We search 10 crystals that contain strontium for one with a Young's modulus of 88.91 GPa to within 2.00 GPa. Candidates are calculated one after another using r2SCAN+D3(BJ) in VASP 6.6.1.

The formation energy of each candidate is known from earlier calculations and is listed in the following table.

```
candidate     structure  formation energy (eV/atom)
SrSe          rock salt                      -2.409
SrO           rock salt                      -3.083
Sr4Se3S           Pm-3m                      -2.434
SrCaH4           P4/mmm                      -0.653
SrTe          rock salt                      -2.058
BaSrTl4O4          P2/m                      -1.624
Sr2Si      antifluorite                      -0.467
SrH2           fluorite                      -0.663
Sr4SeS3           Pm-3m                      -2.505
SrS           rock salt                      -2.553
```

For crystals that contain strontium, earlier results indicate that the Young's modulus is mostly lower when the formation energy is higher. The search makes use of this. A first calculation for BaSrTl4O4 yields 45.48 GPa. This is too low, so a crystal with a lower formation energy comes next: SrO, whose formation energy is -3.083 eV/atom. It gives 153.01 GPa. From the last two results, a linear estimate suggests a formation energy of about -2.213 eV/atom. We therefore calculate SrTe, whose formation energy of -2.058 eV/atom is the closest left, and obtain 57.61 GPa. The last two results define a straight line that reaches the target at a formation energy of about -2.394 eV/atom. The nearest candidate still available is SrSe, with -2.409 eV/atom, and its result is 76.18 GPa. A linear estimate from the last two results places the target near a formation energy of -2.650 eV/atom. The closest remaining candidate is SrS (-2.553 eV/atom), which yields 89.07 GPa. This crystal matches the target of 88.91 GPa within the tolerance and is the one that was looked for.